Finding the strain along [0001] under uniaxial stress that gives MgZnO2 (R-3m) a chosen band gap

This section finds the strain along [0001] under uniaxial stress at which the band gap of MgZnO2 (R-3m) comes to 4.58 eV, within 0.01 eV, using calculations with HSE06@PBE in GPAW 26.7.0. The crystal structures had been relaxed with PBEsol before these calculations. Calculations are available only at -3, -2, -1 and 0 %.

At 0 %, the first calculation gives 4.46 eV. The search began at the end of the range of settings, where the result came out too low. This leaves settings on one side only. With −1 % the calculation gives 4.53 eV. Drawing a straight line through the last two results puts the target near −1.7 %. The run is made at −2 %, the nearest available setting, and gives 4.58 eV. Since the value is now within the tolerance, no further runs are needed. The search took three runs in all.